The task is to find which of 16 crystals of space group I-4 has a density of 6.176 g/cm³, within 0.100 g/cm³. The density is calculated for one candidate at a time, with rigid-ion Morse in LAMMPS 22 Jul 2025. The mean atomic mass needs no calculation here. The known values are listed below.

```
candidate,mean atomic mass (u)
SrMgZrSnO6,41.8
SiGeSn2O8,38.8
TiSiO4,23.3
ZrTi2SnO8,36.1
ZrSi2GeO8,29.0
Zn4SiGeO8,35.0
Mg4SiGeO8,23.3
ZrGeSn2O8,44.1
BaCaTiSnO6,44.0
Zr2TiGeO8,35.9
MgZn4O5,36.6
Zr2SiGeO8,34.3
Mg4SiSnO8,26.6
SrCaZrTiO6,36.3
ZrTiSn2O8,42.0
Zr2GeSnO8,41.8
```

Among crystals of space group I-4, a higher mean atomic mass mostly goes with a higher density. Earlier results show this. The choice of candidate follows from it. A first calculation for Zr2SiGeO8 gives 5.552 g/cm³. Too low. The next pick is SiGeSn2O8, whose mean atomic mass is higher, at 38.8 u. The result is 6.149 g/cm³. It matches the target of 6.176 g/cm³. The search stops after two runs.